# Searching crystals that contain selenium for a target density

This search looks among 16 crystals that contain selenium for one whose density equals 5.683 g/cm³, within 0.200 g/cm³. Candidates are calculated one after the other with PET-OMAD-S in UPET. Each candidate's mean atomic mass is already known. The table below lists these values.

```
candidate	structure	mean atomic mass (u)
InSe	rock salt	96.9
Ca2WSeO8	I-4	39.2
Cs6Y2ScAs3Se3	P-62m	98.8
Hg3PbTe3Se	P4/mmm	158.8
Cu3SbSe4	I-42m	78.5
Al2CdTe2Se2	P1	82.8
NaLiSe2	P3m1	47.0
SnPb2Te2Se	P-3m1	144.5
Pd4Se	P-42_1c	100.9
TeSe5	C2	87.1
ZnSe	NiAs type	72.2
Hg4Se3S	P-4m2	133.9
ZnCd3Te3Se	R3m	108.0
CdSe	NiAs type	95.7
Te4Se5	P1	100.6
Mg2Sn2TeSe2S	Pmmm	75.5
```

Previous results for crystals that contain selenium point to a common trend, in which candidates with a higher mean atomic mass mostly have a higher density. This trend is used to pick the next candidate. The first candidate is SnPb2Te2Se, with a calculated density of 7.765 g/cm³. Because the value is too high, the search turns to ZnCd3Te3Se, which has a lower mean atomic mass (108.0 u). The calculation gives 5.781 g/cm³. This crystal is the one that was looked for, so the search ends here.